Among 10 films with (110) faces that contain nitrogen, we looked for one with an ionisation energy of 4.199 eV, within 0.100 eV. The ionisation energy was calculated with PBEsol in VASP, candidate by candidate. The mean nearest-neighbour distance of every candidate was already known from earlier calculations. Here they are.

| candidate | crystal structure | film | mean nearest-neighbour distance (Å) |
|---|---|---|---|
| Si2N2O(110) | Cmc2_1 | 9.4 Å | 1.66 |
| Y2Sc3N5(110) | I4/mmm | 7.0 Å | 2.22 |
| SiN2(110) | Pa-3 | 6.3 Å | 1.58 |
| TaNO(110) | C2/m | 7.4 Å | 1.90 |
| CuSi2N3(110) | Cmc2_1 | 9.5 Å | 1.74 |
| Ga2PN(110) | – | 8 Å, N at the surface | 2.05 |
| Sc3In2N5(110) | I4/mmm | 6.8 Å | 2.21 |
| AlIn2N3(110) | – | 11 Å, Al at the surface | 2.01 |
| YSc2N3(110) | I4/mmm | 4.6 Å | 2.16 |
| Al5B2N7(110) | – | 11 Å, B at the surface | 1.74 |

We relied on a trend seen in films with (110) faces that contain nitrogen. Where the mean nearest-neighbour distance was larger, the ionisation energy was mostly lower. The next candidate was picked on that basis. First came Ga2PN(110). Its ionisation energy was 5.051 eV. The result was above the target. We chose Sc3In2N5(110), whose mean nearest-neighbour distance was larger at 2.21 Å. It gave 4.136 eV. This was the one. It met the target of 4.199 eV, and the search ended after two runs.